Which of 11 crystals that contain zinc has a minimum direct gap of 0.754 eV, within 0.050 eV? Candidates were calculated one at a time with PW91 in GPAW 26.7.0. Before these calculations, the structures had been relaxed with LDA. The mean atomic mass of each candidate was already known and is listed below.

| candidate | mean atomic mass (u) |
|---|---|
| ZnSiN2 (R3m) | 30.37 |
| MgZn4CdO6 (R3) | 41.19 |
| ZnCdHgTe3 (Imm2) | 126.86 |
| ZnIn2SiO6 (I4/m) | 41.91 |
| ZnSnO3 (C2/m) | 46.42 |
| Sc2ZnSiO6 (I4/m) | 27.94 |
| ZnCdHgS3 (Imm2) | 79.09 |
| Zn6TeSe5 (R3) | 76.23 |
| ZnCdHgSe3 (Imm2) | 102.55 |
| MgZnSe2 (R3m) | 61.91 |
| Zn4CdSnO6 (R3) | 49.05 |

The choice was guided by earlier results for crystals that contain zinc, in which a higher mean atomic mass mostly went with a smaller minimum direct gap.

For Zn6TeSe5, the first candidate, the minimum direct gap came out as 1.341 eV. Since the value exceeded the target, ZnCdHgTe3, with its higher mean atomic mass of 126.86 u, was taken next, giving 0.414 eV. From the last two results, a linear estimate placed the target near a mean atomic mass of 108.29 u. The candidate closest to this, ZnCdHgSe3 with 102.55 u, gave 0.221 eV. With ZnCdHgSe3, the result moved away from the target despite its mean atomic mass. The rule of thumb did not hold here, and the search went on. Since the value fell short of the target, ZnCdHgS3, with its lower mean atomic mass of 79.09 u, was taken next, giving 0.774 eV. Its result matched 0.754 eV within the tolerance, which made it the crystal looked for.